### Finding the strain along a shortest lattice vector under uniaxial stress that gives MoTe2 (single layer) its wanted minimum direct gap

The task: find the strain along a shortest lattice vector under uniaxial stress that gives MoTe2 (single layer) a minimum direct gap of 2.329 eV, within 0.010 eV. We use PBE0@PBE in GPAW 26.7.0. PBEsol provides the relaxed crystal structures that these calculations start from. The available runs use 0, +1.2, +2.4 and +4.8 %, and nothing lies in between.

The first run, at 0 %, gives 2.442 eV. The search starts at the end of the available range, but the value there is too high. As a result, every remaining candidate lies on one side, and +2.4 % comes next. It yields 2.332 eV. That is close enough to the target of 2.329 eV, and the search ends here.